At which share of Al replaced by Ga does the Debye temperature of AlN (wurtzite) reach 629.17 K, within 10.00 K? This was determined by MACE-MPA-0 calculations in MACE. Runs can be carried out at 0, 33.3, 66.7, 83.3 and 100 % and at no other settings.

At 66.7 %, the initial calculation yields 661.92 K. The result lies too high, and one run alone does not indicate the direction of change. A second calculation at 83.3 % yields 629.47 K. The run at 83.3 %, giving 629.47 K, lies within the tolerance, which ends the search after two runs.